We seek the strain along [010] under uniaxial stress at which the mean nearest-neighbour distance of AlGaIn2Sb4 (Pmm2) reaches 2.701 Å within 0.001 Å, using calculations with PET-MAD-S 1.6 in UPET 0.3.1. Computations were restricted to -3, -1.5, 0, +1.5 and +3 %.

A first run at 0 % gives 2.717 Å. The result is too high. It is known that stretching a crystal usually moves its atoms apart, which points to -3 %. The run at -3 % gives 2.701 Å. This is within tolerance of the target, and the search ends.